### Setting the mean nearest-neighbour distance of SiC (P6_3mc) through the biaxial strain in the (0001) plane

Calculations with LDA in CP2K 2026.2 are used to find at which biaxial strain in the (0001) plane the mean nearest-neighbour distance of SiC (P6_3mc) comes to 1.8803 Å, within 0.0007 Å. Runs are possible only at -1, 0, +1 and +2 %.

At -1 %, the first run gives 1.8545 Å. The last result is too low, and stretching a crystal usually moves its atoms apart. The next setting is 0 %. It yields 1.8686 Å. Drawing a straight line through the last two results gives about +0.8 %. At +1 %, the nearest setting, the result is 1.8782 Å. That moved toward the target but fell short. At +2 %, further on, the result is 1.8800 Å. This meets the target. At +2 % the value is 1.8800 Å. The search took four runs.